Among 10 crystals of space group Pm, the search is for a crystal with a volume per atom of 29.7 Å³, allowing 0.6 Å³. Each candidate's volume per atom is computed in turn with SevenNet-0+D3(BJ) in SevenNet. For each candidate, the mean atomic mass is available in advance, as shown here.

| candidate | mean atomic mass (u) |
|---|---|
| In8As3P5 | 81.1 |
| LaLuSc2O6 | 50.0 |
| Bi4S4I3Cl | 115.0 |
| Ga3InAs4 | 78.0 |
| MgHg3S4 | 94.3 |
| Li8Ge2SO7 | 19.2 |
| Ga8As3P5 | 58.6 |
| HfSn3SeS7 | 69.8 |
| Bi4Te3Se3 | 145.6 |
| GaIn3Se2S2 | 79.5 |

Earlier results for crystals of space group Pm show that those with a higher mean atomic mass mostly also have a larger volume per atom, and this guides the choice among the candidates.

The search starts with Ga3InAs4, which gives 24.2 Å³. Since the value is too low, the next candidate should have a higher mean atomic mass. MgHg3S4, with 94.3 u, gives 25.1 Å³. With the value below the target, Bi4S4I3Cl is chosen for its higher mean atomic mass of 115.0 u. Its result is 28.8 Å³. The result falls short of the target, and the search turns to a higher mean atomic mass. The choice is Bi4Te3Se3, at 145.6 u, which yields 29.5 Å³. With this value close to 29.7 Å³, the search has found its crystal after four runs.